### Finding the pressure that gives Ni2HgSi (P4/mmm) a chosen change in volume per atom

Calculations with PBE in GPAW are used to find the pressure at which the change in volume per atom of Ni2HgSi (P4/mmm) comes to -5.12 %, within 0.30 %. Runs are possible at 4, 8, 12 and 16 GPa, and not at any setting in between.

Starting at 16 GPa, the calculation gives -8.72 %.

The first run used a setting at one end of the available range, and its result was too low. Only settings on one side of it remain, so the next run uses 8 GPa, which gives -4.99 %.

This is within the tolerance of the target, so the search ends after two runs.